The search looks among 10 crystals of space group P6_3mc for one with a density of 7.8 g/cm³, within 0.1 g/cm³. Candidates are calculated one by one with LDA in VASP 6.6.1. The mean atomic mass is already known for each candidate:

```
candidate  mean atomic mass (u)
ScAl3N4                    22.7
GaN                        41.9
BN                         12.4
NaFeN                      30.9
CdSe                       95.7
ZnS                        48.7
C                          12.0
AlN                        20.5
PbS                       119.6
SiC                        20.0
```

The choice among crystals of space group P6_3mc is guided by earlier results. Within crystals of space group P6_3mc, a higher mean atomic mass mostly comes with a higher density. The search starts with AlN, which gives 3.3 g/cm³. Since the value is below the target, PbS is chosen for its higher mean atomic mass of 119.6 u. Its result is 7.8 g/cm³. This crystal meets the target of 7.8 g/cm³, so the search stops here.